### Films with (010) faces with a specified electron affinity

Problem: which of 12 films with (010) faces has an electron affinity of 4.6 eV within 0.1 eV? The electron affinity is calculated one candidate at a time with r2SCAN in VASP. For each candidate, the band gap is available from earlier calculations. The values are these:

```
candidate	crystal structure	film	band gap (eV)
Bi2O3(010)	P2_1/c	8.1 Å	2.961
MgZnO2(010)	C2/m	6.0 Å	1.511
AlIn4Sb5(010)	Cm	9.1 Å	1.063
Al5SbAs3P(010)	Cm	8.1 Å	1.488
RbK2Cl3(010)	Immm	9.5 Å	5.625
In3SbAsP(010)	Cm	6.6 Å	0.683
Sc3In2N5(010)	Immm	6.8 Å	1.631
Lu2Se3(010)	Immm	11.0 Å	1.931
Cd2Pb3Se5(010)	C2/m	6.0 Å	1.515
Si2Ge3Sn(010)	Imm2	18.2 Å, H-capped	0.712
Cu2GeSe3(010)	Cc	11.9 Å	0.311
Ga2InSb3(010)	Imm2	6.7 Å	0.172
```

Among films with (010) faces, a larger band gap has in earlier results mostly gone with a smaller electron affinity. The choice of candidates follows this rule. Starting with MgZnO2(010), the calculated electron affinity is 3.5 eV. The result falls short of the target. The next candidate has a smaller band gap: Ga2InSb3(010) (0.172 eV), giving 4.6 eV. With this result the crystal matches the target of 4.6 eV within the tolerance, and the search stops.